The question here is at which pressure the minimum optical phonon frequency of ZnPt (P4/mmm) reaches 168 cm⁻¹, within 1 cm⁻¹. Calculations with PBEsol in VASP answer it. Keep in mind that we can only run the calculations at 0, 2.5, 5 and 7.5 GPa, so the answer has to be one of those settings.

The first run, at 0 GPa, gives 160 cm⁻¹. Starting at an extreme setting has a useful consequence here: the value was too low, so every remaining candidate lies on the same side. The next run used 5 GPa and returned 171 cm⁻¹. The last two points, joined by a straight line, hit the target at about 3.6 GPa. The nearest setting to that is 2.5 GPa, which comes out at 166 cm⁻¹. Between 2.5 GPa and 5 GPa there is no setting left to try, and neither result is within the tolerance of the target. The target, 168 cm⁻¹, lies between them. The nearest result is that of 2.5 GPa, 166 cm⁻¹, and a linear interpolation puts the crossing at about 3.5 GPa.

The table below collects all of these runs, in the sequence in which they were carried out.

```json
[
  {"pressure (GPa)": 0, "min. optical phonon at Γ (cm⁻¹)": 160},
  {"pressure (GPa)": 5, "min. optical phonon at Γ (cm⁻¹)": 171},
  {"pressure (GPa)": 2.5, "min. optical phonon at Γ (cm⁻¹)": 166}
]
```